The question here is which biaxial strain in the (10-10) plane sets the volume per atom of AlGaO3 (R32) to 9.20 Å³, within 0.02 Å³, and we answer it with MACE-MPA-0 calculations in MACE 0.3.16. The available settings are -3.6, -2.4, -1.2 and 0 %, and no others.

We start at 0 % and obtain 9.33 Å³. So far the result is too high, and stretching a crystal usually gives it more volume. The search therefore continues with -2.4 % and obtains 9.06 Å³. The last two runs, joined by a straight line, point to about -1.2 %. At -1.2 %, the nearest available setting, the result is 9.19 Å³. This lies within the tolerance of the target, so the search ends.